The search concerns 10 crystals that contain nitrogen, of which one with an effective electron mass of 0.58 mₑ (within 0.02 mₑ) is wanted. Each effective electron mass is calculated separately with PBEsol+D3(BJ) in SIESTA. Relaxation of the structures had been carried out beforehand with PBEsol. The table below lists the band gap of the candidates as known from earlier calculations.

```
candidate           band gap (eV)
AlB2N3 (I-4m2)               3.02
AlInB6N8 (Cm)                1.86
SrLi4N2 (I4_1/amd)           0.99
AlGa6InN8 (Cm)               1.58
ZnSiN2 (R-3m)                2.42
Al2GaP2N (I-4m2)             0.34
Al5InN6 (Cm)                 2.61
Si2GeN4 (Cc)                 3.27
Mg2SiSnN4 (I-4)              2.24
AlGa5N6 (P3m1)               2.21
```

Among crystals that contain nitrogen, a larger effective electron mass is mostly seen where the band gap is larger, according to earlier results. This guides the selection.

ZnSiN2 is calculated first and yields 0.45 mₑ. Too low a value is obtained, so the search moves to a larger band gap. For AlB2N3, with 3.02 eV, the result is 0.43 mₑ. The value obtained for AlB2N3 does not follow the expected tendency and moves away from the target. The band gap alone is thus not decisive, and the search proceeds. As the value is too low, Si2GeN4 is calculated next, its band gap being larger at 3.27 eV. The result is 0.60 mₑ. With this result, the search is concluded. This crystal meets the target.